## Search among crystals of space group C2 for a prescribed mean nearest-neighbour distance

The search concerns which of 12 crystals of space group C2 has a mean nearest-neighbour distance of 2.3853 Å to within 0.0400 Å. Candidates are evaluated one by one using rev-vdW-DF2 in VASP.

The following table gives the mean atomic mass of each candidate, which is known in advance.

| candidate | mean atomic mass (u) |
|---|---|
| CrNiAs2Se6 | 73.4 |
| NiSnP2Se6 | 71.3 |
| MnNiSb2S6 | 55.0 |
| Al3B5N8 | 15.4 |
| FeCoP2S6 | 36.9 |
| MnH4SCl2O | 19.8 |
| VCuP2S6 | 36.9 |
| SiGe3P4Br4 | 57.5 |
| Sb2I2F11 | 47.1 |
| TaNb3P4 | 72.9 |
| TiNiP2S6 | 36.1 |
| Pt2SnSe4S2 | 98.8 |

Candidates are selected on the basis that, for crystals of space group C2, earlier results mostly link a higher mean atomic mass with a larger mean nearest-neighbour distance.

For TaNb3P4, chosen as the starting candidate, the mean nearest-neighbour distance is found to be 2.5375 Å. The result lies above the target, and the next candidate is therefore SiGe3P4Br4, whose mean atomic mass is lower at 57.5 u. A value of 2.2675 Å is obtained. The target is estimated at a mean atomic mass of about 64.2 u by a straight line through the last two points, and NiSnP2Se6, with 71.3 u, is the closest remaining choice. It gives 2.3497 Å. The target of 2.3853 Å is thus met by this crystal, and no further candidates were examined.